### A search among crystals of space group R3 for a prescribed degree of spin polarisation near the Fermi level

For 12 crystals of space group R3, the degree of spin polarisation near the Fermi level is computed candidate by candidate with r2SCAN in VASP until one reaches 62.52 % within 4.00 %. All structures had been relaxed with PBEsol prior to these calculations.

The candidates and their known mean atomic mass:

| candidate | mean atomic mass (u) |
|---|---|
| LaFeRu2O6 | 49.29 |
| AlCo4Ge3 | 60.08 |
| Fe3PdPt3 | 122.74 |
| MnRu3Ge4 | 81.08 |
| LaFe2RuO6 | 44.77 |
| Mn3MoGe4 | 68.91 |
| Co3RuSi3Ge | 54.34 |
| MnFeSb2O6 | 45.03 |
| GaCo4Ge3 | 65.42 |
| Co3RuSi4 | 48.78 |
| InCo4Ge3 | 71.06 |
| Li2IrMoO6 | 39.80 |

Candidates are ordered using a trend found earlier for crystals of space group R3, in which a higher mean atomic mass mostly goes with a lower degree of spin polarisation near the Fermi level.

The first calculation, for Co3RuSi3Ge, yields 56.57 %.

The last value lies below the target. Moving to a lower mean atomic mass, LaFeRu2O6 (49.29 u) is calculated, and 2.50 % is obtained.

Contrary to the rule, the result for LaFeRu2O6 is further from the target. Mean atomic mass therefore does not fully control the result. Since the result is too low, a lower mean atomic mass is required. The candidate LaFe2RuO6 (44.77 u) gives 99.51 %.

This is above the target, so the next candidate has a higher mean atomic mass: Co3RuSi4, with a mean atomic mass of 48.78 u. It gives 64.24 %.

As this result lies within tolerance of the target value, this crystal is the one sought.